For Zr2SiGeO8 (I-4), the task is to find the biaxial strain in the (100) plane at which the mean nearest-neighbour distance comes to 1.8029 Å, give or take 0.0006 Å. The runs were done with PBE in VASP. Since the calculations can only be done at -2, -1, 0, +1 and +2 %, the question really comes down to which of these settings gets closest.

At 0 %, the starting point, the result is 1.8009 Å. The current result is too low, and stretching a crystal usually moves its atoms apart. Putting those two together, the next setting to try was +1 %. It gave 1.8032 Å. Since this is within the tolerance, the search is finished, with two runs in total. To hit 1.8029 Å exactly, interpolation between the runs suggests a setting near +0.87 %.